### The net spin moment per atom of crystals of space group P4/mmm and the selection of a candidate

Calculations with r2SCAN in VASP 6.6.1 were made one candidate at a time to find which of 9 crystals of space group P4/mmm had a net spin moment per atom of 0.34 μB, with a tolerance of 0.06 μB. The calculations started from structures that had already been relaxed with PBEsol.

The density of states near the Fermi level of each candidate was known from earlier calculations and is listed in the following table.

\begin{tabular}{lr}
\hline
candidate & DOS within 0.2 eV of the Fermi level (states/eV per atom) \\
\hline
InCo6BiN2 & 0.545 \\
FePd6Sb & 0.530 \\
MnPd6Pt & 1.097 \\
Sr2RuSnO6 & 0.171 \\
Mn3NiN & 0.759 \\
Fe2Co5Ni & 0.855 \\
Co2NiRh & 0.856 \\
CoNi6Cu & 0.892 \\
HfCrN2 & 0.304 \\
\hline
\end{tabular}

The selection was guided by earlier results for crystals of space group P4/mmm, in which the net spin moment per atom was mostly larger where the density of states near the Fermi level was higher. For Co2NiRh, the first candidate, the net spin moment per atom was 1.37 μB. The value lay above the target. The next candidate therefore had a lower density of states near the Fermi level: HfCrN2, with 0.304 states/eV per atom, which gave 0.77 μB. This was too high, so a crystal with a lower density of states near the Fermi level was taken next: Sr2RuSnO6, whose density of states near the Fermi level was 0.171 states/eV per atom. It gave 0.20 μB. At this stage the search was ended, having found no crystal that met the requirement. The guiding rule, applied to the results so far, called for a density of states near the Fermi level between 0.171 states/eV per atom and 0.304 states/eV per atom. The untried candidates were examined and none lay within those bounds. Sr2RuSnO6 had given the nearest result, with 0.20 μB.